Which share of Pb replaced by Sn gives PbS (rock salt) the wanted Debye temperature

At which share of Pb replaced by Sn does the Debye temperature of PbS (rock salt) come to 194.76 K, within 1.00 K? This was answered with SevenNet-0 calculations in SevenNet 0.13.0. Runs were possible only at 0, 25, 50 and 75 %.

The first run, at 50 %, gave 208.42 K. One run above the target left the direction open, so the next was made at 25 %. It gave 201.74 K. The last step went the right way but not far enough, so the next run was at 0 %. It gave 195.25 K. The result fell inside the tolerance, so no further runs were made. The search took three runs.